At what biaxial strain in the (0001) plane is the volume per atom of GaP (wurtzite) equal to 19.80 Å³, within 0.05 Å³? We answer with LDA runs in GPAW. The available settings are limited to -1.5, -0.75, 0, +0.75 and +1.5 %.

The first run, at 0 %, gives 20.06 Å³.

Because stretching a crystal usually gives it more volume, a result that is too high calls for −0.75 % next. It gives 19.82 Å³. Close enough to 19.80 Å³, within the tolerance. Done.